# A search over strain along [010] under uniaxial stress for a chosen volume per atom of GaInAsP (Pmm2)

To find the strain along [010] under uniaxial stress at which GaInAsP (Pmm2) had a volume per atom of 25.27 Å³, within 0.03 Å³, a series of PBE calculations was run in VASP. The calculations were restricted to the settings -1.2, 0, +1.2 and +2.4 %, and no other values were accessible.

At +1.2 %, the first run gave 25.17 Å³. The result up to this point had been too low. As stretching a crystal usually gives it more volume, +2.4 % lay on the side that should correct this, and it gave 25.33 Å³. For +1.2 % and +2.4 %, two neighbouring settings, the results enclosed the target of 25.27 Å³ without either coming within the tolerance. I therefore recorded +2.4 % as the closest, with 25.33 Å³. Along a straight line between the two results, the target was reached at about +1.9 %.